## Matching a desired minimum direct gap among crystals of space group R3m

The task is to pick out, among 15 crystals of space group R3m, one with a minimum direct gap of 1.299 eV, within 0.080 eV. Each candidate is calculated in turn with PBEsol+D3 in SIESTA.

What earlier calculations tell us about the volume per atom of the candidates is summarised in this table.

| candidate | volume per atom (Å³) |
|---|---|
| GaAlAs2 | 22.867 |
| Zn5Se2S3 | 20.312 |
| Ga2TeSe | 26.859 |
| ZnCd3SeS3 | 23.205 |
| ZnSnSe2 | 25.885 |
| Mg2Zn3O5 | 11.766 |
| AlInAsP | 23.983 |
| InBiTeSe2 | 27.333 |
| NaHO | 9.526 |
| InSe | 28.762 |
| AlInAs2 | 25.407 |
| AgBiPCl | 22.417 |
| Al3In2As3P2 | 23.867 |
| Al4Se3S | 23.731 |
| MgGaInSe4 | 25.210 |

Past results for crystals of space group R3m suggest that a larger volume per atom mostly comes with a smaller minimum direct gap. The search leans on that tendency when picking candidates.

The calculation begins with MgGaInSe4 and returns 0.147 eV. The result falls short, which calls for a crystal with a smaller volume per atom. The choice falls on Zn5Se2S3, at 20.312 Å³, and the calculation gives 1.716 eV. A linear estimate places the target at a volume per atom of around 21.614 Å³, so the next candidate is AgBiPCl, whose volume per atom is 22.417 Å³. It gives 1.290 eV. That falls inside the tolerance, so this is the crystal the search set out to find.